Finding the biaxial strain in the (100) plane that gives HfO2 (Pnma) a chosen mean nearest-neighbour distance

For HfO2 (Pnma), we need the biaxial strain in the (100) plane at which its mean nearest-neighbour distance comes to 2.1198 Å within 0.0010 Å. We find it with PET-MAD-S 1.6 runs in UPET 0.3.1. Runs can only be done at -2.25, -1.5, -0.75 and 0 %.

A first run at 0 % returns 2.1351 Å.
So far the result is too high. Given that stretching a crystal usually moves its atoms apart, -0.75 % is the natural next step, and it gives 2.1275 Å.
The linear estimate from the last two runs is about -1.51 %. At -1.5 %, the nearest setting available, the result is 2.1197 Å.
The target of 2.1198 Å is thus met within the tolerance after three runs.